Worked example: the biaxial strain in the (010) plane at which ZrAl2PbO6 (Imm2) reaches a given mean nearest-neighbour distance

We wish to know the biaxial strain in the (010) plane at which the mean nearest-neighbour distance of ZrAl2PbO6 (Imm2) comes to 1.972 Å, give or take 0.002 Å. Calculations with SevenNet-l3i5, carried out in SevenNet, will settle the question. It should be borne in mind that the computations are limited to -4.5, -3, -1.5 and 0 %.

Starting at 0 %, the result is 1.982 Å. It is known that stretching a crystal usually moves its atoms apart. With the present result too high, that points us towards −1.5 %, and the calculation there gives 1.973 Å. This lies within the tolerance, so we are finished after two runs.